The question here is which pressure gives H4C5 (P2_1/c) a lattice parameter a of 7.4649 Å, within 0.0100 Å. I calculated it with r2SCAN+D3(BJ) in the unnamed code. The only settings available for runs are 0, 0.5, 1 and 1.5 GPa.

I began with 0 GPa and got 7.7293 Å. The result so far is too high. Since pressure usually shortens the lattice parameters, I moved to 0.5 GPa, which gives 7.6248 Å. Drawing a straight line through the last two results puts the target near 1.27 GPa. So next is 1.5 GPa, giving 7.4623 Å. That is within the tolerance, so the search ends here.

For reference, I have collected all of these runs below in the order I ran them.

| pressure (GPa) | a (Å) |
|---|---|
| 0 | 7.7293 |
| 0.5 | 7.6248 |
| 1.5 | 7.4623 |